For KLi2BN2 (I4/mmm), the goal is a minimum direct gap of 3.839 eV, with a tolerance of 0.007 eV. The setting to vary is the biaxial strain in the (110) plane, and each run is an LDA calculation in VASP 6.6.1. The available runs cover 0, +0.5, +1 and +1.5 % and nothing in between.

We start at +1 % and obtain 3.796 eV. That is too low, and a single run does not show which way to go, so a second run follows at +1.5 %. It gives 3.752 eV.

A linear estimate based on the last two runs lands at about +0.51 %, so the next run uses +0.5 %, the nearest available setting. It gives 3.841 eV. With the target reached within the tolerance, no further runs are needed. In total the search took three runs.